Strain along [0001] under uniaxial stress as a route to a target volume per atom in Al4C3 (R-3m)

Calculations with LDA in VASP 6.6.1 are used to find the strain along [0001] under uniaxial stress at which Al4C3 (R-3m) has a volume per atom of 11.34 Å³. A deviation of up to 0.01 Å³ is accepted. The available settings are 0, +0.75, +1.5 and +2.25 %, and no others can be run.

At 0 %, the first value is 11.27 Å³. So far the result is too low. It is known that stretching a crystal usually gives it more volume. This points to +1.5 % as the next setting, which gives 11.40 Å³. A straight line through the last two points crosses the target at about +0.81 %. Of the available settings, +0.75 % is nearest. It gives 11.34 Å³. That lies within the tolerance around the target of 11.34 Å³. The search stops here.